## Setting the biaxial strain in the (0001) plane to reach a wanted volume per atom for MgCdS2 (R3m)

In this exercise we ask at which biaxial strain in the (0001) plane the volume per atom of MgCdS2 (R3m) reaches 24.82 Å³, within 0.03 Å³. We answer it with PBE calculations in Quantum ESPRESSO. For this exercise, a calculation can be done at 0, +0.5, +1 and +1.5 %, but not in between or beyond these values.

Run one is at +1.5 % and yields 25.02 Å³. With the result too high, we use a piece of physics: stretching a crystal usually gives it more volume. That puts the next setting at +1 %, and the calculation gives 24.87 Å³. The direction was right, so we continue further, to +0.5 %. The result is 24.72 Å³. Settings +0.5 % and +1 % sit next to each other and bracket the target of 24.82 Å³, but both results fall outside the tolerance. So there is no setting to report, only the closest one, +1 %, which gives 24.87 Å³. Interpolating linearly between the two gives an estimate of about +0.83 %.